## Finding the share of Nb replaced by Hf that gives Nb2C (CdI2 type) a chosen bulk modulus

Which share of Nb replaced by Hf gives Nb2C (CdI2 type) a bulk modulus of 201.1 GPa? A result within 5.0 GPa counts as a hit. Runs are made with PBEsol in the unnamed code. Only a fixed set of settings is available. These are 0, 33.3, 83.3 and 100 %.

We start at 100 %. The result is 141.9 GPa. The first run was made at an extreme setting. Its result was too low. That leaves only the settings on one side. The next choice is 33.3 %, which gives 202.1 GPa. The result agrees with 201.1 GPa within the tolerance. The search ends after two runs. By interpolation between the runs, the value 201.1 GPa lies at about 34.4 %.